## Point defects in crystals that contain tin: selection by substitution energy

Calculations with PBE in Quantum ESPRESSO 7.5 are made for one candidate after another, to find which of 9 point defects in crystals that contain tin has a substitution energy of 2.102 eV within 0.100 eV.

The distance to the site's neighbours of every candidate is known from previous calculations and is tabulated as follows.

<table>
<tr><th>candidate</th><th>crystal structure</th><th>defect</th><th>mean distance to neighbours (Å)</th></tr>
<tr><td>La3Sn</td><td>Cu3Au type</td><td>Bi-doped, cell of 32 atoms</td><td>3.5998</td></tr>
<tr><td>Hf2SiSnO8</td><td>I-4m2</td><td>Ga-doped, cell of 48 atoms</td><td>1.8467</td></tr>
<tr><td>CaSnO3</td><td>cubic perovskite</td><td>Sr-doped, cell of 40 atoms</td><td>2.8982</td></tr>
<tr><td>Si5Sn</td><td>P3m1</td><td>P-doped, cell of 24 atoms</td><td>2.4760</td></tr>
<tr><td>CdSnS3</td><td>R-3</td><td>In-doped, cell of 30 atoms</td><td>2.6077</td></tr>
<tr><td>SiGeSn2</td><td>R3m</td><td>Sb-doped, cell of 28 atoms</td><td>2.7755</td></tr>
<tr><td>SnP</td><td>P-3m1</td><td>Bi-doped, cell of 36 atoms</td><td>2.7634</td></tr>
<tr><td>BaSnS2</td><td>P2_1/c</td><td>La-doped, cell of 32 atoms</td><td>2.9772</td></tr>
<tr><td>SnS2</td><td>Fd-3m</td><td>Cl-doped, cell of 24 atoms</td><td>2.8115</td></tr>
</table>

Among point defects in crystals that contain tin, a larger distance to the site's neighbours has in earlier results mostly gone with a lower substitution energy. The search makes use of this. The first candidate is Sr-doped CaSnO3, whose substitution energy comes out as −0.526 eV. The result falls short of the target, so the search turns to a smaller distance to the site's neighbours. With P-doped Si5Sn, whose distance to the site's neighbours is 2.4760 Å, the value is 0.358 eV. This is too low, so a crystal with a smaller distance to the site's neighbours is taken next: Ga-doped Hf2SiSnO8, whose distance to the site's neighbours is 1.8467 Å. It gives 5.342 eV. The search ends here without a match. On the results so far and the rule guiding the search, the sought crystal should have a distance to the site's neighbours between 1.8467 Å and 2.4760 Å, but none of the untried candidates falls in that range. The nearest result was that of P-doped Si5Sn, at 0.358 eV.